Searching crystals that contain gallium for a target maximum zone-centre phonon frequency without LO shift

Among 12 crystals that contain gallium, I search for a maximum zone-centre phonon frequency without LO shift of 320.76 cm⁻¹ within 20.00 cm⁻¹, using PET-OMat-S+D3(BJ) in UPET 0.3.1 for one candidate after another. From earlier calculations, I already have the mean nearest-neighbour distance for every candidate:

| candidate | structure | mean nearest-neighbour distance (Å) |
|---|---|---|
| TaGaC2 | P6_3mc | 2.026 |
| GaBPN | P-6m2 | 1.846 |
| GaInCu2O4 | R-3m | 1.910 |
| Sc4Al2GaN7 | R3m | 2.143 |
| AlGa4Sb5 | R3m | 2.655 |
| GaAs | zinc blende | 2.462 |
| Al3Ga5Te8 | P3m1 | 2.578 |
| YScGaN3 | Imm2 | 2.199 |
| K2GaAgF6 | Fm-3m | 2.192 |
| GaIn4AsP4 | Cm | 2.486 |
| Ga4TeSe3 | P3m1 | 2.491 |
| Ga2In3P5 | C2 | 2.417 |

For crystals that contain gallium, a larger mean nearest-neighbour distance has mostly gone with a lower maximum zone-centre phonon frequency without LO shift in earlier results, and this guided my choice.

Starting with GaBPN, I obtain a maximum zone-centre phonon frequency without LO shift of 972.06 cm⁻¹.

The result is too high. I move to a larger mean nearest-neighbour distance and try Al3Ga5Te8 (2.578 Å), which gives 382.73 cm⁻¹.

From a straight line through the last two points, the target should lie at a mean nearest-neighbour distance of about 2.655 Å. Among the remaining crystals, AlGa4Sb5 at 2.655 Å is closest. It gives 327.50 cm⁻¹.

So this crystal is the one I was looking for, found after three runs.